This entry seeks the strain along [1-100] under uniaxial stress at which MgZnO2 (R-3m) has a mean nearest-neighbour distance of 2.123 Å. A deviation of 0.002 Å is accepted. The runs use rev-vdW-DF2 in CP2K 2026.2. Runs are available only at the following settings: -2.4, -1.6, -0.8 and 0 %.

A first calculation at 0 % yields 2.136 Å. The value so far is too high. It is known that stretching a crystal usually moves its atoms apart. The next setting is chosen on the side this points to. That setting is -0.8 %. It gives 2.123 Å. This is close enough to the target. No further runs are needed.